Search for a maximum atomic spin moment target among crystals of three elements

Which of the 15 crystals of three elements has a maximum atomic spin moment of 1.75 μB, to within 0.20 μB? Calculations with PBE+U in VASP answer this, taking one candidate at a time. For each candidate, the volume per atom is available from earlier calculations. The values are these:

\begin{tabular}{lr}
\hline
candidate & volume per atom (Å³) \\
\hline
Eu3ReC7 (Cmcm) & 15.3 \\
Ni3TeO6 (R3) & 10.7 \\
Mn2Pb3O6 (R-3c) & 14.4 \\
CdFe2F8 (I422) & 13.2 \\
Eu3Pd5Si (Imma) & 21.4 \\
Eu2InTl2 (Pbam) & 33.4 \\
Gd3Ag4Pb4 (C2/m) & 25.5 \\
Cs3Ni2F7 (I4/mmm) & 17.6 \\
GdGa3Os (Pm-3m) & 18.1 \\
GdIrGe (Pnma) & 19.4 \\
FeSiO3 (C2/c) & 11.7 \\
CrHgO2 (Pnma) & 14.4 \\
EuGa2Ir2 (P4/nmm) & 19.3 \\
Cs4Co2O5 (C2/c) & 23.1 \\
CsMn4O8 (I4/m) & 12.0 \\
\hline
\end{tabular}

Rule from earlier results, limited to crystals of three elements: a larger volume per atom mostly goes with a larger maximum atomic spin moment. This rule guides the choice.

The first candidate is CdFe2F8, with a maximum atomic spin moment of 4.41 μB. Since the value lies above the target, Ni3TeO6 is chosen for its smaller volume per atom of 10.7 Å³. It yields 1.79 μB. This is the crystal sought. The search is complete after two runs.